**Which of the crystals that contain selenium has the wanted volume per atom?**

Task: among 8 crystals that contain selenium, find one with a volume per atom of 30.5 Å³, within 0.5 Å³. Each candidate is calculated separately with optB88-vdW in VASP. Each candidate's mean atomic mass is given below. It does not need to be calculated:

\begin{tabular}{lrr}
\hline
candidate & structure & mean atomic mass (u) \\
\hline
PbSe & rock salt & 143 \\
SnPb5TeSe5 & P3m1 & 140 \\
AlWSe4 & Cmmm & 88 \\
CoPtSeO & R3m & 87 \\
GeSnSe4 & P2/m & 85 \\
Zr5Se4 & I4/m & 86 \\
ZrSe2 & P4\_2/nmc & 83 \\
ScCuSeO & Pmm2 & 51 \\
\hline
\end{tabular}

Earlier results for crystals that contain selenium show that those with a higher mean atomic mass mostly have a larger volume per atom, and this guides the choice. Starting with GeSnSe4, the result is 25.0 Å³. Too low. A higher mean atomic mass is needed, so SnPb5TeSe5 (140 u) is next, giving 30.2 Å³. The search among the candidates therefore ends with this crystal, whose result lies within the tolerance.